## Finding the pressure that gives C4S3N5 (P-1) a chosen lattice parameter b

Which pressure gives C4S3N5 (P-1) a lattice parameter b of 8.179 Å, within 0.020 Å? To find out, we calculate the lattice parameter b with HSE06+D3(BJ) in the unnamed code at several settings. Only the settings 0, 1, 2 and 4 GPa are open to calculation, and no values in between can be tried.

Our first calculation is made at 1 GPa. It gives 8.266 Å. So far the value is too high. Physics gives a clear hint here: pressure usually shortens the lattice parameters. Following that hint, we move to 2 GPa and obtain 8.168 Å.

This result lies within the tolerance, which completes the search. Between the runs, interpolation gives about 1.89 GPa as the setting for exactly 8.179 Å.